One candidate at a time, calculations with LDA in GPAW 26.7.0 determine the minimum direct gap until one of 11 crystals that contain aluminium gives 0.912 eV within 0.100 eV. A separate method, HSE06, supplies the relaxed crystal structures used here. For every candidate, the mean atomic mass is already known and appears in the table.

| candidate | structure | mean atomic mass (u) |
|---|---|---|
| InAlN2 | Pna2_1 | 42 |
| AlN | rock salt | 20 |
| AlBPN | P3m1 | 21 |
| AlCuS2 | R-3m | 39 |
| AlCuTe2 | I-42d | 86 |
| Al2CuAuSe4 | I-4 | 79 |
| Al3Ga3Sb2As3P | Cm | 66 |
| NbAlPb2O6 | Fm-3m | 63 |
| AlB2N3 | P-4m2 | 15 |
| AlCuO2 | R-3m | 31 |
| AlSiP3 | Pnma | 30 |

In earlier results for crystals that contain aluminium, the minimum direct gap is mostly smaller when the mean atomic mass is higher. The candidates are chosen with this in mind. Starting with Al2CuAuSe4, the search obtains 0.465 eV. That is too low, so the next candidate has a lower mean atomic mass: Al3Ga3Sb2As3P, with a mean atomic mass of 66 u. It gives 0.894 eV. This crystal meets the target of 0.912 eV, so no further candidate follows.